This section records a search among 11 crystals of three elements for one with a band gap of 2.42 eV, with a tolerance of 0.30 eV. Candidates are calculated one after another with r2SCAN+D3(BJ) using GPAW. Before these calculations, the crystal structures were relaxed with PBE+D3(BJ).

Each candidate is listed below together with its mean atomic mass, which is already known.

```
candidate,structure,mean atomic mass (u)
Tl2BiSb,P4/mmm,184.9
Zn2BiBr,R3m,104.9
GaInSe2,C2/m,85.6
ZnSiN2,R3m,30.4
MgB2F8,P-3m1,18.0
LiH2N,Fddd,5.7
InAgCl4,C2/m,60.7
InAuCl4,C2/m,75.6
Al2BiSb,P4mm,96.2
AlHO2,Pmn2_1,15.0
Sb2TeSe2,R3m,105.8
```

Earlier results for crystals of three elements show that those with a higher mean atomic mass mostly have a smaller band gap. This trend, which holds for crystals of three elements, guides the choice of candidates.

The first candidate is Sb2TeSe2, with a band gap of 0.31 eV.

The value is too low. A crystal with a lower mean atomic mass is taken next, InAgCl4 (60.7 u), and gives 2.23 eV.

Being within the tolerance, this crystal satisfies the search, and no further candidates are examined.